We look for the biaxial strain in the (001) plane that brings the strain normal to the plane of Ge7Sn (Pmm2) to 0.661 %, within 0.100 %, calculating each setting with GFN1-xTB in tblite. Only the settings -1.6, -0.8, +0.8 and +1.6 % are available, so the search is limited to these values.

Run one is at +0.8 %. It gives -0.742 %. Our value is too low, and a crystal that is stretched in a plane usually gets thinner across it. The search therefore moves to -0.8 %, where we get 0.669 %. That result is close enough to the target of 0.661 %, and we stop after two runs. For exactly 0.661 %, interpolation between the runs suggests a setting of about -0.791 %.